The question is this. At what biaxial strain in the (001) plane does the strain normal to the plane of BaMnSb2 (I4/mmm) reach -2.301 %, within 0.200 %? We answer it with MACE-MPA-0 calculations in MACE. Calculations can be run at -2.4, -1.2, +1.2 and +2.4 %, and at no other setting.

The first run is at +1.2 %. It gives -1.121 %.

So far the value is too high. Since a crystal that is stretched in a plane usually gets thinner across it, the search moves to +2.4 %. The result is -2.257 %. The result falls within the tolerance. No further runs are needed.